The question here is at which biaxial strain in its plane the film height of MoSeS (single layer) reaches 3.40 Å, within 0.01 Å. We answer it with rSCAN calculations in VASP 6.6.1. Runs can be done at -2, -1, 0, +1 and +2 %, but not at any setting in between or beyond.

At -1 %, the first result is 3.37 Å.

That is too low, and one run does not show which way to go, so a second run is made at +1 %. It gives 3.32 Å.

Drawing a straight line through the last two points puts the target near -2.2 %, so we run at -2 %, the closest setting available, and get 3.40 Å.

That falls close enough to 3.40 Å, and the search is done.